Runs with PBE in the unnamed plane-wave code determine at which thickness of a film with (11-20) faces the ionisation energy of Ga3InSb4 (R3m) equals 4.51 eV, within 0.02 eV. The available runs cover 4.5, 6.7, 8.9 and 11.2 Å and no other settings.

Starting at 4.5 Å, the calculation gives 4.83 eV.

Because the first run already sits at an extreme setting and its value is too high, the search can only move in one direction. The next run takes 8.9 Å and yields 4.55 eV.

The result moves toward the target but falls short, so we continue to 11.2 Å and obtain 4.51 eV.

The target of 4.51 eV is met within the tolerance, so no further run is needed.